Among 12 crystals of two elements, the search looks for one with a transverse speed of sound of 4.1 km/s (within 0.1 km/s). Each candidate is calculated separately with PET-OMat-S in UPET 0.3.1. The table below lists the mean nearest-neighbour distance of each candidate, taken from earlier calculations.

```
candidate,mean nearest-neighbour distance (Å)
Co9Pd (Amm2),2.46
Ti3Ge (Pm-3n),2.60
Si7Sn (Amm2),2.39
MnFe3 (Pmm2),2.41
SnS2 (Pa-3),2.62
YBi (rock salt),3.17
Co2Cu (P2/m),2.47
TlPb (R-3m),3.52
Ga4Fe (Im-3m),2.41
NbRu2 (cubic Laves),2.70
Ti3Cu (Pm-3n),2.57
HgS (rock salt),2.79
```

Within crystals of two elements, previous results show an opposite trend between the two properties: as the mean nearest-neighbour distance increases, the transverse speed of sound mostly decreases. The next candidate is chosen with this in mind.

The first candidate is Ti3Cu, and its transverse speed of sound comes out as 3.3 km/s. That is below the target. The next candidate therefore has a smaller mean nearest-neighbour distance: Si7Sn, at 2.39 Å, which gives 4.1 km/s. It matches the target of 4.1 km/s, so the search ends here.